Tuning the in-plane stress of Ba2ZrSi2O8 (P4bm) by biaxial strain in the (001) plane

Using PBE in Quantum ESPRESSO, we look for the biaxial strain in the (001) plane at which the in-plane stress of Ba2ZrSi2O8 (P4bm) comes to 4.158 GPa, with a tolerance of 0.600 GPa. We can only run the calculations at -3, -1.5, +1.5 and +3 %.

The search starts at −1.5 %, where the result is −2.934 GPa. So far the result is too low. We know that more stretching needs more tensile stress. This points to +1.5 %, which yields 2.863 GPa.

The last change helps but falls short, so the next run goes further, to +3 %. It yields 5.636 GPa. The search ends here without a setting that works. Between +1.5 % and +3 % the result crosses 4.158 GPa, but both values fall outside the tolerance. Of the two, +1.5 % comes closest with 2.863 GPa. A straight line between them hits the target at roughly +2.2 %.